Here we search for the isotropic strain that brings the energy above the undeformed crystal of GaN (wurtzite) to 38 meV/atom within 2 meV/atom, using PBEsol in the unnamed code. We can only run the calculation at the following settings: -2.4, -1.8, -1.2 and -0.6 %.

Our first calculation is at -0.6 %. It gives 2 meV/atom. The current value is too low, and since the energy rises as the crystal is deformed further, we choose -1.2 % for the next run. It yields 9 meV/atom. The direction was right, the step too short. At -1.8 %, further on, the result is 21 meV/atom. The last step went the right way but not far enough, so we go further, to -2.4 %. This gives 38 meV/atom. Since this lies within the tolerance, we stop here.